We search 9 crystals of three elements for an elastic constant C11 of 262.02 GPa, within 9.00 GPa. Each candidate is calculated in turn with BLYP in SIESTA 5.4.2. The following table lists the volume per atom of the candidates. All values come from earlier calculations.

| candidate | structure | volume per atom (Å³) |
|---|---|---|
| CaZrP2 | R-3m | 22.3 |
| SrTiO3 | cubic perovskite | 12.6 |
| CaTiO3 | cubic perovskite | 12.0 |
| Li4CdP2 | R-3m | 20.3 |
| PbTiO3 | cubic perovskite | 12.9 |
| TiSiO4 | F-43m | 21.5 |
| Sc2PBr3 | P4/mmm | 26.7 |
| Mg3ZnN | Pm-3m | 16.1 |
| Sc2PI3 | P4/mmm | 32.0 |

Among crystals of three elements, earlier results link a larger volume per atom to a lower elastic constant C11 in most cases. This guides the search. The search begins with Sc2PBr3, which gives an elastic constant C11 of 105.99 GPa. This lies below the target. We therefore try Mg3ZnN, whose volume per atom is smaller, at 16.1 Å³. Its result is 128.77 GPa. The result is too low. We turn to a smaller volume per atom and choose CaTiO3 (12.0 Å³). It yields 314.81 GPa. A straight line through the last two results puts the target at a volume per atom of about 13.2 Å³. Of the crystals left, PbTiO3 comes nearest, with 12.9 Å³. It gives 266.08 GPa. This meets the target of 262.02 GPa, so the search ends here.